At which pressure does the lattice parameter c of Ba2TaBiO6 (R-3) come to 14.32 Å, within 0.03 Å? This is found out here by a series of calculations with PBEsol, carried out in VASP. It should be kept in mind that runs are possible at 0, 3, 6, 9 and 12 GPa and at no other settings.

The search is started at 0 GPa, where 14.59 Å is obtained. A value that is too high has been obtained. As pressure usually shortens the lattice parameters, the next run is made at 6 GPa. This run yields 14.32 Å. The target is therefore met within the tolerance, and the search ends here after two runs.